We have 10 crystals of the CsCl type and want the one whose lattice parameter a is 3.374 Å, give or take 0.050 Å. Using r2SCAN in the unnamed code, we compute the lattice parameter a candidate by candidate.

We start from the known mean atomic mass of each candidate:

| candidate | mean atomic mass (u) |
|---|---|
| ZnCu | 64.46 |
| AuZn | 131.18 |
| TiSb | 84.81 |
| NiAl | 42.84 |
| GaNi | 64.21 |
| CoO | 37.47 |
| AlNi | 42.84 |
| BaTe | 132.47 |
| CaO | 28.04 |
| SrTe | 107.61 |

The choice is guided by earlier results for crystals of the CsCl type, in which those with a higher mean atomic mass mostly have a larger lattice parameter a. Starting with CoO, we get 2.613 Å. Since the result is below the target, we pick TiSb, with a higher mean atomic mass of 84.81 u. Result: 3.405 Å. That matches 3.374 Å within the tolerance, so this crystal is our answer.